I wanted one of 11 crystals that contain arsenic with a band gap of 1.43 eV, within 0.07 eV. The candidates were calculated one by one with TASK in GPAW 26.7.0. Structural relaxation was done separately, with PBEsol, before any of these values were calculated. Known mean atomic mass for all candidates:

| candidate | structure | mean atomic mass (u) |
|---|---|---|
| AlInAsP | Pmm2 | 62 |
| Ba4As2O | I4/mmm | 102 |
| GaAlAs2 | P3m1 | 62 |
| KZnAs | P6_3/mmc | 60 |
| NaMgAs | P4/nmm | 41 |
| Li3As | P6_3/mmc | 24 |
| Ga2SbAs | P3m1 | 84 |
| Mg3Cd3As4 | P-42m | 71 |
| Ga4SbAsP2 | I-4 | 67 |
| AlIn2As3 | Cc | 80 |
| NbAs | I4_1md | 84 |

Looking at earlier results for crystals that contain arsenic, those with a higher mean atomic mass tend to have a smaller band gap. I used that to pick candidates.

The first candidate is GaAlAs2, and its band gap comes out at 1.79 eV. That's above the target. Next is Mg3Cd3As4, whose mean atomic mass is higher at 71 u, and it gives 1.03 eV. A straight-line fit to the last two points suggests a mean atomic mass of about 66 u. That makes Ga4SbAsP2 (67 u) the best remaining pick, and it comes out at 1.72 eV. After three runs, I have to report that the search came up empty. The results and the search rule both point to a mean atomic mass somewhere between 67 u and 71 u, and there's no untried candidate in that interval. Ga4SbAsP2's value of 1.72 eV was the nearest we got.